**Screening crystals that contain tungsten by formation energy**

This part of the data set looks for a crystal among 11 crystals that contain tungsten whose formation energy is -1.0060 eV/atom, to within 0.0300 eV/atom. Candidates are calculated one after the other with PBE+D3(BJ) in GPAW. The table below shows the volume per atom of every candidate, as known from earlier calculations.

```
candidate,volume per atom (Å³)
NbWMo2S8 (Pmm2),17.53
Ti2ReWS8 (P-6m2),17.65
NbWSe4 (P-6m2),20.43
W2SeS3 (P2/m),18.00
WS3 (ReO3 type),25.15
W3MoSe3S5 (Pm),18.26
W2TeS3 (P-3m1),18.93
WSnSe2S2 (P3m1),20.70
Ta2W2SeS7 (P3m1),18.40
Nb2W2Se5S3 (P3m1),19.53
WSnS4 (P-3m1),19.51
```

Among crystals that contain tungsten, earlier results indicate that a larger volume per atom mostly goes with a higher formation energy, so the search was steered by the volume per atom of each candidate.

A first calculation, for WSnSe2S2, returns -0.3592 eV/atom. The result is too high. A crystal with a smaller volume per atom is chosen next, namely NbWMo2S8, with 17.53 Å³, and the calculation gives -1.0418 eV/atom. The last two results, joined by a straight line, point to a volume per atom of about 17.70 Å³. Since Ti2ReWS8 comes nearest among those left, with 17.65 Å³, it is calculated next and gives -0.9857 eV/atom. This crystal is the one that was looked for, and the search stopped here.